### Matching a target longitudinal speed of sound within crystals of four elements

The study searches 11 crystals of four elements for one with a longitudinal speed of sound of 4.15 km/s, within 0.10 km/s. We compute the longitudinal speed of sound for one candidate after another, using PBEsol in the unnamed code. The table below lists the mean nearest-neighbour distance of every candidate from earlier calculations.

```
candidate   structure  mean nearest-neighbour distance (Å)
Al5GaAs3N3       P3m1                               2.0659
ZnCd5Se3S3       P3m1                               2.5126
AlGaSbP        P222_1                               2.4627
TaNbV2O10          Pm                               1.7732
Ca2LiReO6       Fm-3m                               2.0389
Mg2ZnCdTe4       P3m1                               2.7313
Ba6NO3F2         C2/m                               2.6928
Cu2HgSiSe4      I-42m                               2.3764
TiTa2NbGe4      I-4m2                               2.5768
TiTaNb2N4        P4mm                               2.1572
In2Ag2SeS3         C2                               2.4989
```

Among crystals of four elements, a larger mean nearest-neighbour distance mostly goes with a lower longitudinal speed of sound, according to earlier results. The search uses this to pick the next candidate. Our first calculation, on Ca2LiReO6, returns 5.88 km/s. Too high. The next candidate, AlGaSbP, has a larger mean nearest-neighbour distance (2.4627 Å) and yields 5.20 km/s. The result exceeds the target. We therefore pick Ba6NO3F2, whose mean nearest-neighbour distance is larger at 2.6928 Å, and obtain 4.17 km/s. This crystal meets 4.15 km/s, and the search concludes.